Finding the right biaxial strain in the (001) plane for a chosen phonon-limited electron mobility at 300 K in ZnS (zinc blende)

The goal is a phonon-limited electron mobility at 300 K of 450.0 cm²/(V s) for ZnS (zinc blende), give or take 2.0 cm²/(V s). The question is what biaxial strain in the (001) plane gets there. We use PBEsol calculations in Quantum ESPRESSO to find out. For the mobility, the bands were fitted to HSE06 in VASP, and the electron–phonon couplings come from a GGA in Quantum ESPRESSO. Runs were possible at a fixed set of settings only. These were -1.2, 0, +1.2 and +2.4 %.

The search begins at 0 %, with a result of 459.4 cm²/(V s). That is too high. One run does not show which way to go, so we try +1.2 %. It gives 448.7 cm²/(V s). The value is within the tolerance. No further runs are needed. The runs suggest, by interpolation, that 450.0 cm²/(V s) itself is reached at about +1.05 %.